Which of the bromine-doped crystals has the change in volume per atom I need

The question is which of 14 bromine-doped crystals has a change in volume per atom of 5.116 %, within 0.200 %. I calculated candidates one at a time using r2SCAN in the unnamed code.

From earlier calculations I have the distance to the site's neighbours for every candidate:

| candidate | crystal structure | defect | mean distance to neighbours (Å) |
|---|---|---|---|
| CdCu2GeS4 | Pmn2_1 | Br-doped, cell of 32 atoms | 2.661 |
| Ge | diamond | Br-doped, cell of 54 atoms | 2.779 |
| NiO | rock salt | Br-doped, cell of 32 atoms | 2.317 |
| HfGeSe | P4/nmm | Br-doped, cell of 48 atoms | 2.907 |
| ZnHgS2 | P6_3mc | Br-doped, cell of 32 atoms | 2.831 |
| ZnCd5Se2S4 | Cm | Br-doped, cell of 24 atoms | 2.850 |
| GeO2 | P4_12_12 | Br-doped, cell of 24 atoms | 2.659 |
| C | diamond | Br-doped, cell of 54 atoms | 1.945 |
| GeSnSb2Te5 | Cm | Br-doped, cell of 36 atoms | 3.166 |
| AlGaCu2S4 | I-42m | Br-doped, cell of 32 atoms | 2.689 |
| Ti3Se4 | P6_3/m | Br-doped, cell of 28 atoms | 2.703 |
| Ag2HgSiSe2S2 | C2 | Br-doped, cell of 32 atoms | 2.306 |
| PdTe | NiAs type | Br-doped, cell of 32 atoms | 2.920 |
| ThN | rock salt | Br-doped, cell of 32 atoms | 2.807 |

The choice follows a trend seen earlier among bromine-doped crystals, where a larger distance to the site's neighbours mostly goes with a smaller change in volume per atom.

I started with Br-doped Ag2HgSiSe2S2, which gives 3.429 %.

That is too low, so next is a crystal with a smaller distance to the site's neighbours: Br-doped C, with 1.945 Å. It gives 5.220 %.

That matches the target of 5.116 % within the tolerance, so this crystal is the one, found after two runs.